The aim is to find the pressure that brings the volume per atom of SrRuO3 (cubic perovskite) to 12.31 Å³, with a tolerance of 0.03 Å³. Runs were done with PET-OMat-S in UPET 0.3.1. It should be kept in mind that calculations are possible at 0, 2.5, 5 and 7.5 GPa and at no other settings.

The first run, at 0 GPa, gives 12.51 Å³. The value so far is too high. Since pressure lowers the volume per atom, the next run uses 5 GPa, which gives 12.13 Å³. A straight line through the last two runs reaches the target at about 2.6 GPa. The nearest available setting is 2.5 GPa, which gives 12.31 Å³. The run at 2.5 GPa gives 12.31 Å³, which is within the tolerance. The search is therefore complete after three runs.